At what biaxial strain in the (001) plane does the volume per atom of MnCo2Si (Heusler) reach 10.80 Å³, within 0.02 Å³? Calculations with TM in VASP are used to answer this. Only the settings -2.4, -1.2, 0, +1.2 and +2.4 % may be used for the runs.

A first run at +1.2 % gives 10.94 Å³.

It is known that stretching a crystal usually gives it more volume. With the current value too high, the appropriate next setting is therefore -1.2 %, giving 10.69 Å³.

A linear estimate from the last two results places the target near -0.1 %. The closest setting that can be used is 0 %, which yields 10.81 Å³.

The result meets the target within the tolerance, and the search stops here, after three runs.